The target is an effective electron mass of 0.327 mₑ, with a tolerance of 0.020 mₑ, and the candidates are 10 crystals that contain aluminium. Their effective electron mass is calculated individually with PBE in VASP. Values of the band gap are available for every candidate from prior calculations. They are given in the table.

\begin{tabular}{lrr}
\hline
candidate & structure & band gap (eV) \\
\hline
Al5AgS8 & F-43m & 1.31 \\
AlP & zinc blende & 1.63 \\
GaAlSb2 & Pmn2\_1 & 0.44 \\
Al2CdS4 & I-4 & 2.72 \\
ScAl2GaO6 & P-3m1 & 3.22 \\
BaAlGaTe4 & I222 & 0.91 \\
Al2SbAs & Pmc2\_1 & 0.85 \\
Al2Ga2SbAs3 & Cmm2 & 0.36 \\
AlGaAg2Se4 & I-4 & 0.65 \\
LaLuAl2O6 & Pmma & 4.25 \\
\hline
\end{tabular}

Among crystals that contain aluminium, a larger band gap has mostly gone with a larger effective electron mass in earlier results, and the choice is made accordingly.

1. The first candidate is ScAl2GaO6, whose effective electron mass comes out as 0.433 mₑ.
2. This is too high, so a crystal with a smaller band gap is taken next: AlP, with a band gap of 1.63 eV. It gives 0.333 mₑ.

The crystal sought has thereby been found, after two runs in total.